Search among crystals of space group P31m for a given minimum optical phonon frequency

This search looked for a crystal among 14 crystals of space group P31m whose minimum optical phonon frequency came to 101.0 cm⁻¹ within 4.0 cm⁻¹, calculating each candidate in turn with MACE-MPA-0 in MACE 0.3.16. For all candidates, the mean atomic mass had been known in advance:

| candidate | mean atomic mass (u) |
|---|---|
| Si6GeC5 | 25 |
| Al2Ga3InAs6 | 69 |
| V5Mn5Si6 | 44 |
| MgZn5O6 | 37 |
| Mg3Si2GeN6 | 24 |
| Zr5Mn5Si6 | 56 |
| GeSn6C5 | 70 |
| MgZn2Cd3O6 | 49 |
| CaZn5O6 | 39 |
| TiOsSb | 120 |
| Na6Te5O | 66 |
| ZrAlN | 44 |
| In6Sb5N | 109 |
| ScGa3In2N6 | 47 |

For crystals of space group P31m, earlier results showed that the minimum optical phonon frequency was mostly lower where the mean atomic mass was higher. The search made use of this. First, CaZn5O6 was calculated, giving 91.7 cm⁻¹. This was too low, so a crystal with a lower mean atomic mass came next: MgZn5O6, with 37 u. It gave 98.9 cm⁻¹. This was the crystal that had been looked for, and the search ended.